Searching crystals with the rutile structure for a wanted maximum zone-centre phonon frequency without LO shift

This section looks for a crystal among 10 crystals with the rutile structure whose maximum zone-centre phonon frequency without LO shift is 435.6 cm⁻¹, give or take 20.0 cm⁻¹. Candidates are calculated one by one with r2SCAN in VASP. The table below summarizes what earlier calculations give for the volume per atom of each candidate.

```
candidate  volume per atom (Å³)
SiO2                        7.8
Ti2N                       12.3
MoO2                       11.5
MgF2                       10.7
SrBr2                      39.4
ZrO2                       12.9
TeO2                       14.4
IrS2                       17.7
RuSe2                      20.3
HfO2                       12.4
```

Earlier results for crystals with the rutile structure show that those with a larger volume per atom mostly have a lower maximum zone-centre phonon frequency without LO shift, which helps guide the choice here.

1. The first candidate is HfO2, with a maximum zone-centre phonon frequency without LO shift of 813.4 cm⁻¹.
2. Since the result is above the target, the next candidate should have a larger volume per atom. We pick IrS2 (17.7 Å³), which gives 483.9 cm⁻¹.
3. The last two results, joined by a straight line, suggest a volume per atom of about 18.5 Å³. The closest remaining match is RuSe2, with 20.3 Å³, giving 284.0 cm⁻¹.

No untried candidate has a volume per atom between 17.7 Å³ and 20.3 Å³, which is where the results so far and the search rule place the wanted crystal. The search therefore ends here without a hit, with IrS2 closest at 483.9 cm⁻¹.